Goal: a band gap of 1.0 eV, within 0.1 eV, among 8 crystals that contain tellurium. Method: HSE06@PBE in GPAW 26.7.0, applied to one candidate after another. Before these calculations, all structures had been relaxed with r2SCAN. We already know the mean atomic mass of every candidate. It is listed below:

\begin{tabular}{lr}
\hline
candidate & mean atomic mass (u) \\
\hline
Zn4HgTe5 (I-4) & 110 \\
MgZnHgTe3 (Cm) & 112 \\
ZnGaInTe4 (I-4) & 109 \\
GeSnTe2 (R-3m) & 112 \\
Zn3TeSe2 (P6\_3mc) & 80 \\
Pb6Te5Se (P-3m1) & 163 \\
Mg4Te3S (Cm) & 64 \\
In4Te5S (Cm) & 113 \\
\hline
\end{tabular}

The trend holds within crystals that contain tellurium. Earlier results link a higher mean atomic mass to a smaller band gap in most cases. So the mean atomic mass guides the choice. Starting with MgZnHgTe3, we obtain 1.6 eV. The result is too high. Pb6Te5Se has a higher mean atomic mass, namely 163 u. It comes out at 1.0 eV. This is the crystal we were looking for. Its result matches the target, 1.0 eV.